To find where the minimum direct gap of TiO2 (I4_1/amd) equals 4.71 eV within 0.01 eV, we vary the biaxial strain in the (001) plane and calculate each setting with PBE0 in VASP. The calculations start from structures relaxed with PBEsol. We compute this quantity only at -1, 0, +1 and +2 %.

Starting at +2 %, we obtain a value of 4.60 eV.

Because the first run sits at an extreme setting and its value falls short of the target, every remaining candidate lies on one side. The next run uses 0 % and yields 4.71 eV.

The value at 0 %, 4.71 eV, satisfies the target, so we stop after two runs.